**Which of the crystals of the WC type that contain nitrogen has the lattice parameter a we want**

So we have 10 crystals of the WC type that contain nitrogen to pick from. Target lattice parameter a: 2.68 Å, tolerance 0.02 Å. Calculations are LDA in Quantum ESPRESSO 7.5, one crystal at a time.

We don't have to calculate the mean atomic mass. It's already known for every candidate:

\begin{tabular}{lr}
\hline
candidate & mean atomic mass (u) \\
\hline
CrN & 33.0 \\
HfN & 96.2 \\
NbN & 53.5 \\
WN & 98.9 \\
InN & 64.4 \\
MoN & 55.0 \\
AlN & 20.5 \\
VN & 32.5 \\
BN & 12.4 \\
TaN & 97.5 \\
\hline
\end{tabular}

Here is a useful trend. Among crystals of the WC type that contain nitrogen, when the mean atomic mass is higher, the lattice parameter a is mostly larger too. Earlier results show this. We follow it.

1. The first run is HfN, and it gives 3.04 Å.
2. Above target. Next is VN, whose mean atomic mass is lower, at 32.5 u. We get 2.69 Å.

That matches 2.68 Å. This is the one. It took two runs.